Which thickness of a film with (001) faces brings the mean nearest-neighbour distance of Ta2O5 (C2/m) to a set value

The task is to find the thickness of a film with (001) faces at which the mean nearest-neighbour distance of Ta2O5 (C2/m) reaches 1.915 Å, within 0.002 Å. We answer it with MACE-MPA-0 calculations in MACE 0.3.16. Calculations are available only at 3.4, 6.9, 10.3 and 13.8 Å, so the answer has to be chosen from among these settings.

Starting at 6.9 Å, the result is 1.920 Å. That lies above the target. To learn which way to move, we add a run at 13.8 Å, which gives 1.905 Å. The target now lies between the results at 6.9 Å and 13.8 Å, so the next run is at 10.3 Å, between the two. It gives 1.914 Å. This is within the tolerance, so the search ends here after three runs.